**CdSe (zinc blende): finding the share of Se replaced by S that gives the wanted density**

Goal: a density of 4.84 g/cm³ for CdSe (zinc blende), within 0.04 g/cm³, by adjusting the share of Se replaced by S. Calculations: PET-OMAD-S, UPET. Runs are possible at 0, 25, 50, 75 and 100 % and at no other settings.

Starting at 25 %, I get 5.47 g/cm³. The result is too high. I made a second run at 75 % to find the direction, and it gives 5.08 g/cm³. Right direction, not far enough yet. Next is 100 %, giving 4.85 g/cm³. That is within the tolerance, so the search ends here.